For KSrCO3F (P-6m2), I searched for the strain along [0001] under uniaxial stress that sets its band gap to 5.84 eV, within 0.01 eV, using HSE06@PBE in GPAW. The geometries were relaxed beforehand, using PBEsol. The settings available to me were limited to 0, +1.5, +3 and +4.5 %.

At 0 %, the result is 5.99 eV. At the edge of the available range, the first setting gives a value above the target. The search is thus restricted to one side. Setting +1.5 % is tried next and yields 5.94 eV. By a straight line through the last two points, the target should lie around +4.5 %. At +4.5 %, the nearest setting, the result is 5.84 eV. That result lies within the tolerance, so three runs were all it took.